We look for a mean nearest-neighbour distance of 2.65 Å, within 0.05 Å, among 11 crystals of space group I4/mmm, calculating one candidate at a time with PBE in ABINIT.

For guidance we use the mean atomic mass, which is known for all candidates:

| candidate | mean atomic mass (u) |
|---|---|
| ZrHf4C5 | 86.52 |
| TaNi3 | 89.26 |
| Al2Cd | 55.46 |
| Cs5Sr2Sb3 | 120.51 |
| Cs5Sr2Bi3 | 146.67 |
| Al3W | 66.20 |
| Si2Sn | 58.29 |
| Al2Sn | 57.56 |
| Al2Pb | 87.05 |
| Ba2HfTe4 | 137.65 |
| Al3Ru2 | 56.62 |

We can use a trend from earlier results: in crystals of space group I4/mmm, a higher mean atomic mass usually comes with a larger mean nearest-neighbour distance.

The first candidate is Al2Pb, with a mean nearest-neighbour distance of 2.97 Å. This lies above the target. A crystal with a lower mean atomic mass comes next, namely Al3W (66.20 u), and the result is 2.72 Å. The last two results give a linear estimate of about 60.36 u for the mean atomic mass. Of the remaining crystals, Si2Sn, at 58.29 u, is nearest, and it gives 2.68 Å. That is close enough to the target of 2.65 Å, so this crystal is the answer.